# A target density for HfTiSi4 (F222): search over the pressure

For HfTiSi4 (F222), a density of 6.320 g/cm³ is wanted, within 0.020 g/cm³. The pressure that gives it is found from PBE calculations in GPAW 26.7.0. Runs are possible only at 0, 2.5, 5 and 7.5 GPa.

The starting point is 0 GPa. There, 6.120 g/cm³ is found.

The present value is too low. The side to search is set by a known relation: pressure raises the density. Accordingly 5 GPa is used. It yields 6.330 g/cm³.

The result is close enough to 6.320 g/cm³, and the search is complete.

If the runs are interpolated, 6.320 g/cm³ is reached at about 4.76 GPa.